The search concerned Ga2AsP (I-42d): at which thickness of a film with (110) faces would its minimum direct gap be 1.17 eV, within 0.04 eV? It was carried out with HSE06@PBE in GPAW 26.7.0. The atomic positions and cells had been relaxed with PBEsol before the present calculations were made. Calculations could be performed at 5.9, 9.8, 13.7 and 17.7 Å, and at these settings alone.

The value obtained in the first run, at 17.7 Å, was 1.94 eV. The first run used the extreme setting at one end of the available range, and its value was already too high. Only settings on one side of it could therefore bring the value down, and the next run used 9.8 Å, which gave 1.85 eV. The value had moved the right way but not far enough. The next run was made further along, at 5.9 Å, and gave 1.16 eV. With this value inside the tolerance, the search was complete after three runs.